Finding a match for a given elastic constant C13 in crystals of space group R3m

This memo tracks a search over 13 crystals of space group R3m. Target elastic constant C13: 153.08 GPa, within 5.00 GPa. Runs use SevenNet-0 in SevenNet 0.13.0, one crystal at a time. The candidates and their volume per atom, as found in earlier calculations, are as follows.

<table>
<tr><th>candidate</th><th>volume per atom (Å³)</th></tr>
<tr><td>NaFe4BiO8</td><td>12.483</td></tr>
<tr><td>Si8Ge5C</td><td>19.965</td></tr>
<tr><td>HfTaSiC</td><td>14.821</td></tr>
<tr><td>FeAuSe2</td><td>23.509</td></tr>
<tr><td>LiZn5O3F5</td><td>11.970</td></tr>
<tr><td>TiCrCo2Sb2</td><td>17.053</td></tr>
<tr><td>Co3Ni3Ir</td><td>11.732</td></tr>
<tr><td>Al5SbAs2P2</td><td>23.390</td></tr>
<tr><td>Mg4Zn4Se3S5</td><td>22.967</td></tr>
<tr><td>ZrTaSiC</td><td>15.121</td></tr>
<tr><td>Sc2Al2SiC2</td><td>16.061</td></tr>
<tr><td>TiTaSiC</td><td>13.421</td></tr>
<tr><td>AlGa4As4N</td><td>21.384</td></tr>
</table>

Earlier results on crystals of space group R3m are used here. In that group, the elastic constant C13 is mostly lower where the volume per atom is larger.

The first run is on TiCrCo2Sb2. It gives 91.42 GPa. Too low. Next is a crystal with a smaller volume per atom: Co3Ni3Ir, at 11.732 Å³. It gives 153.73 GPa. This crystal fits the target 153.08 GPa. The search ends here, after two runs.